**Target in-plane Young's modulus within a set of sheets that contain antimony**

Using GPAW with LDA, the in-plane Young's modulus is calculated for candidates from 8 sheets that contain antimony, one at a time, until one reaches 101.52 N/m within 1.00 N/m.

Earlier calculations give the following values of mean nearest-neighbour distance for the candidates.

```
candidate    mean nearest-neighbour distance (Å)
SnSb2Te2Se2                                2.890
Sb2S3                                      2.673
Sb2Se3                                     2.796
GeSb2Te3S                                  2.834
Sb2Te3                                     2.983
PbSb2Te2Se2                                2.906
GeSb2Te2Se2                                2.815
GeSb2S4                                    2.614
```

The choice is guided by earlier results for sheets that contain antimony, in which a larger mean nearest-neighbour distance usually accompanies a lower in-plane Young's modulus. The first candidate is Sb2Te3, whose in-plane Young's modulus comes out at 61.39 N/m. The result lies below the target. The next choice, GeSb2S4, has a smaller mean nearest-neighbour distance of 2.614 Å and gives 101.18 N/m. That matches the target of 101.52 N/m to within tolerance, so this crystal is the one sought, found after two runs.